The question is at which pressure the mean nearest-neighbour distance of Ga2TeSe (P-6m2) reaches 2.4611 Å, within 0.0020 Å. I answer it with PET-MAD-S 1.6+D3(BJ) calculations in UPET 0.3.1. The protocol allows runs at 0, 1, 2, 3 and 4 GPa and at no other settings.

At 0 GPa, the first calculation yields 2.4985 Å. The last run left the value too high. Given that pressure usually brings the atoms closer together, the next setting should be 1 GPa. With it I get 2.4862 Å. From a straight line through the last two results, I expect the target near 3.0 GPa. At 3 GPa, the nearest setting I can use, the result is 2.4645 Å. The last step went the right way, but not far enough. I go on to 4 GPa and obtain 2.4547 Å. I stop here with no setting inside the tolerance. The results for the adjacent settings 3 GPa and 4 GPa lie on either side of 2.4611 Å. Of these, 3 GPa comes closer, at 2.4645 Å. Interpolating linearly between them, I would expect the target at about 3.3 GPa.